Screening of crystals that contain yttrium for a target mean nearest-neighbour distance

Using SIESTA and PW91, the mean nearest-neighbour distance of 14 crystals that contain yttrium is calculated one candidate at a time until a value of 2.5470 Å within 0.0400 Å is found.

Each candidate is listed below with its known mean atomic mass.

```
candidate      structure  mean atomic mass (u)
YInN2               R-3m                    58
YPtBi       half-Heusler                   164
YIn3N4              R-3m                    61
YNi2B2C           I4/mmm                    40
YSc2N3             P-3m1                    37
CsKY2Cd2N4         I-42m                    63
CsYCdN2            P-4m2                    72
YBi2                Cmce                   169
YScPt2Bi2          P-4m2                   157
YZn            CsCl type                    77
YAl3N4              R-3m                    28
Y3NbO7              Cmmm                    43
YC2               P6/mmm                    38
KYCdN2             P-4m2                    54
```

The choice is guided by earlier results for crystals that contain yttrium, in which a higher mean atomic mass mostly came with a larger mean nearest-neighbour distance.

1. A value of 3.2025 Å is calculated for the first candidate, YBi2.
2. With the result too high, YZn is calculated next, as its mean atomic mass of 77 u is lower. The value obtained is 3.0794 Å.
3. As the last value lies above the target, YAl3N4, with a lower mean atomic mass of 28 u, follows. It yields 2.1314 Å.
4. A straight-line estimate through the last two results gives a mean atomic mass of about 49 u. The nearest remaining candidate, KYCdN2 at 54 u, yields 2.4822 Å.
5. A straight line through the last two results puts the target at a mean atomic mass of about 59 u. Of the remaining candidates, YInN2 comes nearest (58 u) and gives 2.4072 Å.
6. For YInN2, the result departs from the target, against the expected tendency. This shows that more than the mean atomic mass is involved. The search proceeds. A higher mean atomic mass is sought because the last value is too low. The candidate CsYCdN2 (72 u) is taken and gives 2.5280 Å.

This is the crystal that was looked for. The search is concluded after six runs.